Here is how I searched the 13 crystals that contain iridium for one with a density of 18.160 g/cm³, to within 0.400 g/cm³. Each density was calculated separately with optB88-vdW in SIESTA 5.4.2.

I started from the known mean atomic mass of each candidate, listed in the table below.

| candidate | structure | mean atomic mass (u) |
|---|---|---|
| Li2GaIr | F-43m | 69.0 |
| NbIr3 | Cu3Au type | 167.4 |
| TiTaIr2 | P4/mmm | 153.3 |
| Al2PtIr | Heusler | 110.3 |
| TaNbIr2 | P4/mmm | 164.6 |
| TaIr2W | P4/mmm | 187.3 |
| AlNiIrRu | R3m | 94.7 |
| IrRuO4 | Cmmm | 59.5 |
| HfIr3 | Cu3Au type | 188.8 |
| IrMoSi | half-Heusler | 105.4 |
| TiIrSi | P-62m | 89.4 |
| VIr3 | P6_3/mmc | 156.9 |
| Ir7W | Fm-3m | 191.2 |

Since earlier results for crystals that contain iridium show that a higher mean atomic mass mostly comes with a higher density, I let this guide the choice. I started with Al2PtIr, whose density came out at 12.653 g/cm³. Being too low, the result pointed to a crystal with a higher mean atomic mass. That was NbIr3, at 167.4 u, with a result of 18.383 g/cm³. That matches 18.160 g/cm³, so this crystal is the one the search was after.